The task was to find the share of Se replaced by S at which the mean nearest-neighbour distance of TiPtTeSe3 (single layer) reached 2.418 Å, within 0.005 Å. This was answered with calculations using PBE in the unnamed code. The available settings were 0, 33.3, 66.7 and 100 %, and no runs were made at other values.

Starting at 33.3 %, the calculation returned 2.464 Å. This came out too high, but one run alone did not show the direction, so a second run followed at 66.7 %, giving 2.441 Å.

The result improved but still missed the target, so the search moved further, to 100 %, giving 2.416 Å. This was within the tolerance, and the search ended there.